### Finding a crystal with a set minimum direct gap among crystals of three elements

We searched 16 crystals of three elements for one with a minimum direct gap of 1.740 eV (within 0.100 eV). Candidates were calculated one after another with LDA in CP2K 2026.2. We did not relax the structures again. They had been relaxed earlier with rVV10.

For each candidate, the mean atomic mass was known beforehand:

```
candidate  structure  mean atomic mass (u)
MgSn3O4         P4mm                    56
GeSn3O4           Cm                    62
CdSn3O4         P4mm                    67
H9C11O           P-1                     7
GePb3O4           Cm                    95
ZnSn3O4         P4mm                    61
Ga2Ge2O5       P-3m1                    41
GePbO2        P4/nmm                    78
GeSn3O4         P4mm                    62
AlB2N3           R32                    15
H3CCl         P2_1/c                    10
Sn2SeS          Amm2                    87
H3CBr         P2_1/c                    19
ZnPbO2          Pmma                    76
GeSnO2        P4/nmm                    56
Ge2SeS          Amm2                    64
```

Earlier results had shown that, for crystals of three elements, the mean atomic mass and minimum direct gap mostly move in opposite directions, a higher mean atomic mass going with a smaller minimum direct gap. This informed the choice.

A first calculation for H9C11O gave 1.927 eV.

Too high. The next candidate, H3CCl, had a higher mean atomic mass of 10 u and came out at 5.133 eV.

The result for H3CCl moved away from the target, against the rule of thumb, so the mean atomic mass was not all that counted. The search went on. Since the result was too high, we chose Sn2SeS, with a higher mean atomic mass (87 u). Its result was 0.378 eV.

Joining the last two results by a straight line gave a mean atomic mass of about 65 u. We took Ge2SeS, the nearest remaining candidate at 64 u, and got 0.760 eV.

The result fell short of the target, so we went to MgSn3O4, whose mean atomic mass of 56 u is lower. It gave 1.782 eV.

It was within the tolerance, so this crystal was the one sought and the search stopped.